# Finding a crystal of chosen minimum direct gap among crystals that contain selenium

This brief searches 11 crystals that contain selenium for a minimum direct gap of 0.91 eV within 0.07 eV. Candidates are calculated one by one with PBEsol in FLEUR. Each structure had first been relaxed with r2SCAN.

The candidates are listed below with their mean atomic mass, which is already known.

```
candidate   structure  mean atomic mass (u)
Pb5Te2Se3        R-3m                   153
Be2TeSe         I-42d                    56
VCu3SeS3          R3m                    52
ZrPtSn2Se8       C2/m                    96
Mg3ZnSe4       P4/mmm                    57
MgSe         P4_2/mnm                    52
InTlSe2        I4/mcm                   119
Mg2TeSe          P3m1                    64
Pb3SeS2         P-3m1                   127
Pb4TeSe2S        C2/m                   143
Al3CuP2Se2      P-4m2                    46
```

For crystals that contain selenium, earlier data link a higher mean atomic mass to a smaller minimum direct gap in most cases, and this steers the selection. Candidate one is Mg3ZnSe4: 0.70 eV. As the value is below the target, Al3CuP2Se2 is chosen next for its lower mean atomic mass of 46 u. It yields 0.92 eV. Close enough to 0.91 eV, so this crystal is the one looked for.